Searching crystals of four elements for a target formation energy

The question is which of 12 crystals of four elements comes within 0.10 eV/atom of a formation energy of -2.85 eV/atom. Calculations with PBEsol in VASP check one candidate at a time.

The table gives the known mean atomic mass of each candidate.

\begin{tabular}{lr}
\hline
candidate & mean atomic mass (u) \\
\hline
BaGa2SnO6 (R32) & 49.1 \\
KCuAgI3 (Pmm2) & 98.5 \\
Sr4MgTi3O10 (I-4m2) & 37.7 \\
Al4NiIrRu2 (Pmm2) & 70.1 \\
Ta3Nb2Si3C2 (Imm2) & 83.7 \\
Al2GaIn3Sb6 (Cm) & 99.9 \\
Mn2GaTlNi4 (R-3m) & 77.3 \\
CaPb3Se2S2 (R-3m) & 110.5 \\
NaHf2BiO6 (I-42m) & 68.5 \\
Ca4SbPO (Amm2) & 47.0 \\
VNiRu2Si4 (Pm) & 53.0 \\
YScTi2O7 (C2) & 31.1 \\
\hline
\end{tabular}

The choice follows a trend seen in earlier results for crystals of four elements. Those with a higher mean atomic mass mostly have a higher formation energy. We start with VNiRu2Si4. Its formation energy comes out as -0.53 eV/atom. The value is too high. Next comes YScTi2O7, with a lower mean atomic mass of 31.1 u, and it gives -3.41 eV/atom. A linear estimate points to a mean atomic mass of roughly 35.4 u. The closest remaining candidate is Sr4MgTi3O10, with 37.7 u. It yields -2.89 eV/atom. The value falls within the tolerance, which makes this the crystal the search looks for.